Search over strain along [0001] under uniaxial stress for CrSi2 (P6_422). Goal: minimum direct gap 0.747 eV ± 0.009 eV. Each run uses G0W0@PBE in VASP 6.6.1. Before these calculations, all structures had been relaxed with r2SCAN. Runs are available only at -2.4, -1.2, 0, +1.2 and +2.4 %.

First run, at 0 %: 0.700 eV. The value is too low, and one run does not show the direction. A second run at +2.4 % gives 0.793 eV. The last two runs, joined by a straight line, put the target near +1.2 %. The run at +1.2 %, the closest setting available, gives 0.745 eV. The target was 0.747 eV. This result is within tolerance, and the search stops here.